For Li2TaNbO6 (R3), find the biaxial strain in the (0001) plane that gives a density of 6.11 g/cm³, within 0.01 g/cm³. Method LDA, program SIESTA. Only -1.6, -0.8, 0, +0.8 and +1.6 % are available as settings.

Run 1, at 0 %, gives 6.24 g/cm³. The value is too high. Since stretching a crystal usually lowers its density, the next setting is +0.8 %, which gives 6.17 g/cm³. By a linear estimate the target lies at about +1.49 %. Next run at +1.6 %, the nearest setting: 6.11 g/cm³. This lies within tolerance. No further runs are needed.